Finding the strain along [111] under uniaxial stress at which Ba2ZrTiO6 (Fm-3m) reaches a target volume per atom

At what strain along [111] under uniaxial stress is the volume per atom of Ba2ZrTiO6 (Fm-3m) 13.725 Å³, to within 0.005 Å³? We find out with r2SCAN calculations in VASP. Runs are possible only at -1.5, -1, -0.5 and 0 %.

At 0 %, the first result is 13.762 Å³. Because stretching a crystal usually gives it more volume, a value that is too high calls for a step toward -0.5 %. That run yields 13.726 Å³. With this result inside the tolerance, the search ends. It takes two runs in all.